Suppose we want the density of Hf (hcp) to be 13.38 g/cm³, within 0.04 g/cm³. At which biaxial strain in the (0001) plane does this happen? We find out through calculations with PBEsol, run in the unnamed plane-wave code. Only -2, -1, 0, +1 and +2 % are available as settings for the runs, and any answer must be chosen from among them.

Our first calculation, at 0 %, yields 13.72 g/cm³. Since the result so far is too high and since stretching a crystal usually lowers its density, the sensible next step is +1 %. Running it gives 13.54 g/cm³. Using a straight line through the last two points, we estimate that the target lies at about +1.9 %. The run at +2 %, the nearest available setting, yields 13.36 g/cm³. That result is close enough to the target, 13.38 g/cm³, and the search ends after three runs.